## Identification among sheets that contain iodine of a crystal with a given electron affinity

From a set of 13 sheets that contain iodine, a crystal with an electron affinity of 2.273 eV (tolerance 0.100 eV) is sought. The calculations are carried out with HSE06@PBE in GPAW 26.7.0, for one candidate at a time. The structural parameters on which these values rest were obtained in an earlier relaxation with PBE+D3(BJ).

For each candidate, the band gap is available from earlier work and appears in the table below.

| candidate | form | band gap (eV) |
|---|---|---|
| MgPb3I8 | single layer | 3.34 |
| Li4I2O | 3 layers | 5.44 |
| CdGeI4 | single layer | 2.68 |
| NbIBrO | 2 layers | 1.60 |
| LiIO4 | 2 layers | 4.01 |
| Cd2AsI | single layer | 1.00 |
| YIO | 3 layers | 4.59 |
| MgZnI4 | single layer | 2.94 |
| SI2O6 | 2 layers | 3.16 |
| LaIO | 2 layers | 5.18 |
| Sb2SeSI2 | 2 layers | 2.12 |
| BiI3 | 2 layers | 3.14 |
| YBiI6 | 2 layers | 3.86 |

In earlier results for sheets that contain iodine, those with a larger band gap have, for the most part, a smaller electron affinity. The selection of candidates takes this into account.

1. The search begins with LiIO4, for which the calculated electron affinity is 5.645 eV.
2. That is too high, so the next candidate has a larger band gap: Li4I2O, at 5.44 eV. It gives 1.307 eV.
3. A linear estimate from the two most recent results places the target near a band gap of 5.12 eV. The closest remaining candidate is LaIO (5.18 eV), which yields 1.929 eV.
4. With the value too low, YIO is chosen next for its smaller band gap of 4.59 eV. The calculation returns 2.256 eV.

The deviation from the target is within the tolerance, which identifies this crystal as the one sought.